A search through crystals that contain lithium for a wanted minimum direct gap

This part of the report searches 10 crystals that contain lithium for one with a minimum direct gap of 4.692 eV, within 0.200 eV, and the minimum direct gap of each candidate is calculated in turn with HSE06 in VASP. The table below lists the known mean atomic mass of all the candidates.

| candidate | structure | mean atomic mass (u) |
|---|---|---|
| Li8SiSnO8 | Amm2 | 18 |
| LiPbBr3 | cubic perovskite | 91 |
| Li6PBrO5 | F-43m | 18 |
| KLiZnTe2 | I-4m2 | 73 |
| Li3VO4 | I-42m | 17 |
| Li2AgPSe4 | I-42m | 59 |
| LiMg2GaS4 | I-42m | 32 |
| Li6PClO5 | F-43m | 14 |
| Li2HfN2 | P-3m1 | 44 |
| LiInSi2O6 | C2/c | 27 |

Previous results for crystals that contain lithium reveal a tendency for a higher mean atomic mass to accompany a smaller minimum direct gap, and the candidates were chosen with this in mind.

1. I started with KLiZnTe2, and its minimum direct gap comes out as 2.443 eV.
2. As this is too low, a crystal with a lower mean atomic mass was needed, so Li2HfN2 (mean atomic mass of 44 u) came next and gave 3.917 eV.
3. Drawing a straight line through the last two results, the target would be reached at a mean atomic mass of about 29 u, so the nearest remaining candidate, LiInSi2O6 (27 u), was calculated next and gives 5.816 eV.
4. From a linear estimate based on the last two results, the target lies at a mean atomic mass of about 37 u. I therefore chose LiMg2GaS4, the nearest remaining candidate with 32 u, which gives 4.397 eV.

Over four runs, no crystal with the desired properties turned up. According to the guiding rule and the values computed along the way, the mean atomic mass of the wanted crystal ought to lie between 27 u and 32 u, but none of the remaining candidates does. The nearest value we reached was LiMg2GaS4's, at 4.397 eV.